Which of 12 crystals of space group Pa-3 has a longitudinal speed of sound of 5.050 km/s (tolerance 0.200 km/s)? Candidates are evaluated sequentially with LDA in SIESTA. Previously calculated volumes per atom for all candidates are as follows.

```
candidate	volume per atom (Å³)
GeO2	8.670
WS2	16.314
TiSe2	20.167
RuS2	14.417
HfSe2	22.562
PdTe2	23.727
RuO2	9.171
ZrTe2	28.985
HfS2	19.545
RuSe2	17.427
PtTe2	23.982
TiS2	17.054
```

Previous results for crystals of space group Pa-3 establish a tendency for the longitudinal speed of sound to be lower where the volume per atom is larger. The search makes use of this.

1. The search starts with RuSe2: 6.005 km/s.
2. This is above the target, so the next candidate has a larger volume per atom: TiSe2, with a volume per atom of 20.167 Å³. It gives 5.099 km/s.

With this result, the crystal matching the target of 5.050 km/s is found.